The share of Si replaced by Ge that brings the volume per atom of Mg2Si (antifluorite) to 20.88 Å³ ± 0.02 Å³ is sought, using LDA in VASP 6.6.1. The available settings are limited to 0, 25, 50, 75 and 100 %. No other values can be run.

A first calculation at 75 % yields 20.79 Å³. The value is below target. To find the direction, the next run is at 50 %: 20.70 Å³. A straight line through the last two runs reaches the target near 100 %. The nearest available setting, 100 %, gives 20.88 Å³. With this result inside the tolerance, the search ends. It took three runs.